We want to find the strain along a shortest lattice vector under uniaxial stress at which WTe2 (single layer) has a minimum direct gap of 1.016 eV, give or take 0.010 eV. To find it, we run PBE in GPAW. We can only run the calculation at a fixed set of settings, namely -3, -1.5, 0, +1.5 and +3 %.

Our first setting is 0 %, and it gives 1.078 eV. We're above the target, and from one run we can't see which way to go. The next run, at -1.5 %, gives 1.146 eV.

Using a straight line through the two latest runs, we'd expect the target at about +1.4 %. We run the nearest setting, +1.5 %, and get 1.014 eV. This result is within the tolerance, which ends the search.

For reference, here is every run in the order it was made.

| strain (%) | minimum direct gap (eV) |
|---|---|
| 0 | 1.078 |
| -1.5 | 1.146 |
| 1.5 | 1.014 |